Pressure required for a target lattice parameter a in Ga3InSe3S (P3m1)

For Ga3InSe3S (P3m1), the pressure is sought at which the lattice parameter a equals 3.70 Å to within 0.01 Å. The runs are done with PBE+D3(BJ) in VASP 6.6.1. Runs are available only at 0, 1, 2, 3 and 4 GPa.

A first calculation at 3 GPa yields 3.72 Å. It is known that pressure usually shortens the lattice parameters. The value so far being too high, 4 GPa was chosen next and gave 3.70 Å. The target of 3.70 Å is met within the tolerance, and the search is complete.